The biaxial strain in the (010) plane at which Ta2O5 (Cmmm) attains a prescribed minimum direct gap

The aim is to find the biaxial strain in the (010) plane at which the minimum direct gap of Ta2O5 (Cmmm) reaches 2.40 eV within 0.02 eV. Each run uses PBEsol in GPAW 26.7.0. Only the settings -1.2, 0, +1.2 and +2.4 % are available for calculation.

A first calculation at 0 % gives 2.73 eV. This is above the target. Since one run gives no direction, a second is made at +1.2 %. The result is 2.57 eV.

A straight line through the last two runs reaches the target at about +2.5 %. The nearest available setting is +2.4 %, which gives 2.41 eV. The target is met within the tolerance. The search ends with this run.